**Which of the sheets that contain chlorine had the band gap we wanted**

Here the task was to find, among 11 sheets that contain chlorine, a crystal with a band gap of 2.538 eV (tolerance 0.200 eV). We worked through them one by one with r2SCAN+rVV10 calculations in the unnamed plane-wave code.

From earlier calculations we already had the mean nearest-neighbour distance of each candidate, listed below.

```
candidate,form,mean nearest-neighbour distance (Å)
MnCl3,single layer,2.270
CoCl2,5 layers,2.428
ZnCl2,single layer,2.455
TiAsCl,2 layers,2.505
NiIClO8,single layer,1.644
MgCl2,single layer,2.500
V2Br3Cl2F,single layer,2.262
V2Br3ClF2,single layer,2.225
CrCl3,single layer,2.346
Cr2InFeCl4O4,single layer,2.136
MnCrAl2Cl4O4,single layer,2.027
```

We relied on a trend from earlier results for sheets that contain chlorine: a larger mean nearest-neighbour distance mostly came with a larger band gap.

We started with V2Br3ClF2, which gave 0.483 eV.

That was too low, so the next crystal had a larger mean nearest-neighbour distance. It was ZnCl2, with 2.455 Å, and it gave 5.344 eV.

The linear estimate from the last two results gave a mean nearest-neighbour distance of about 2.322 Å for the target. Nearest among the rest was CrCl3, at 2.346 Å, with a result of 2.597 eV.

This was the crystal we wanted, so we stopped there.